Picking one crystal from crystals that contain gallium by its volume per atom

This search goes through 10 crystals that contain gallium, one at a time, until one shows a volume per atom of 12.6 Å³ within 0.6 Å³. Method: PBE+D3(BJ) in GPAW 26.7.0.

Each candidate is listed with its mean atomic mass, which is already known.

```
candidate             mean atomic mass (u)
Zn2Ga2Te5 (P-3m1)                   100.91
GaInBiF (P6_3mc)                    103.13
GaInAg2Te4 (I-4)                    113.84
AlGaSbAs (Pmm2)                      73.35
LiGaSeS (P-6m2)                      46.92
AlGa2N3 (Cmc2_1)                     34.74
Ga6In6TeSe9S2 (P31m)                 83.74
GaCuF4 (Cmmm)                        34.88
Al3GaIn4Se4S4 (Pm)                   65.88
GaSbBr (P-3m1)                       90.46
```

Guide for the choice: in earlier results for crystals that contain gallium, mean atomic mass and volume per atom mostly rise together, a higher mean atomic mass with a larger volume per atom.

First candidate: Zn2Ga2Te5, with a volume per atom of 24.3 Å³. The value lies above the target. A lower mean atomic mass is called for, and GaCuF4, at 34.88 u, gives 12.8 Å³. That matches the target of 12.6 Å³ within the tolerance. Search done after two runs.